For WMoN2 (P6_3/mmc), the strain along [1-100] under uniaxial stress yielding a density of 12.764 g/cm³ to within 0.009 g/cm³ is sought. PBEsol calculations with VASP are used for this purpose. Only the settings 0, +1, +2 and +3 % were accessible to the calculations.

A value of 12.882 g/cm³ results from the initial calculation at 0 %.
+1 % was tried next, because the value so far was too high and stretching a crystal usually lowers its density. It gave 12.821 g/cm³.
From a straight line through the two most recent results, the target is expected at about +1.9 %. At +2 %, the nearest available setting, 12.759 g/cm³ is obtained.
The result falls within the tolerance, and the search was terminated at this point.